For HfW3C2 (P6_3/mmc), we look for the biaxial strain in the (0001) plane that brings the in-plane stress to 4.558 GPa, within 0.800 GPa. The runs are done with PBEsol in Quantum ESPRESSO. Runs can only be done at -2, -1, +1 and +2 %. Nothing in between is available.

We start at −1 % and obtain −4.313 GPa.

We know that more stretching needs more tensile stress. With the value so far too low, the next setting to try is +1 %. It gives 4.144 GPa. This lies within the tolerance, and the search ends.